At which biaxial strain in the (100) plane does the band gap of Li2FeO3 (Cmc2_1) come to 0.78 eV, within 0.01 eV? The question is addressed by calculations with LDA+U, carried out in GPAW with local orbitals. The crystal structures were relaxed beforehand with PBEsol. Runs can be carried out at -1, 0, +1 and +2 %, and at no other settings.

For the first run, at 0 %, the value obtained is 0.69 eV. With the result below the target and no direction yet known, a second run at +1 % is needed. It gives 0.74 eV.

A straight line through the last two runs reaches the target at about +1.8 %. The nearest available setting is +2 %, which gives 0.78 eV. The result is close enough to the target value of 0.78 eV, so the search ends after three runs.